# Films that contain oxygen screened for ionisation energy

Target: an ionisation energy of 6.026 eV, within 0.100 eV. Candidates: 9 films that contain oxygen. Method: PBE in VASP 6.6.1, one candidate per run. Values of mean nearest-neighbour distance for each candidate, from earlier calculations, are listed below.

| candidate | crystal structure | film | mean nearest-neighbour distance (Å) |
|---|---|---|---|
| MgZn2O3(010) | Imm2 | 19.6 Å | 1.9693 |
| SiO2(100) | rutile | 8.5 Å | 1.7442 |
| SnSiO4(100) | – | 9 Å, O at the surface | 1.7673 |
| LaTaSi2O8(100) | I-4m2 | 10.4 Å | 1.7405 |
| Mg3CdO4(010) | C2/m | 4.6 Å | 2.1019 |
| Mg2ZnCdO4(110) | P4mm | 8.9 Å | 2.1003 |
| LuTiClO3(100) | C2/m | 14.3 Å | 2.0432 |
| Li2CO3(001) | C2/c | 11.5 Å | 1.4967 |
| ZnCdO2(11-20) | P3m1 | 5.2 Å | 1.9851 |

Earlier results for films that contain oxygen show that those with a larger mean nearest-neighbour distance mostly have a lower ionisation energy. This guides the choice of candidates.

The first candidate is SiO2(100). Its ionisation energy comes out as 8.640 eV. Since the value is above the target, Mg3CdO4(010) is chosen next for its larger mean nearest-neighbour distance of 2.1019 Å. It yields 4.245 eV. Fitting a straight line to the last two points, the target corresponds to a mean nearest-neighbour distance near 1.9569 Å. MgZn2O3(010), at 1.9693 Å, is the nearest candidate left and yields 6.123 eV. The result matches the target, which identifies this crystal as the one sought and ends the search.